Tuning the density of In2SbAs (P-4m2) by share of In replaced by Ga

For In2SbAs (P-4m2), which share of In replaced by Ga gives a density of 5.27 g/cm³, within 0.01 g/cm³? Each run is a PBE calculation in the unnamed code. Runs can be made only at 0, 25, 50, 75 and 100 %. Settings in between cannot be run.

First run: 100 %, giving 5.21 g/cm³. The first run used a setting at one end of the range. Its result was too low. Only settings on one side remain. The next run uses 75 % and gives 5.27 g/cm³. The tolerance is met. The search stops here.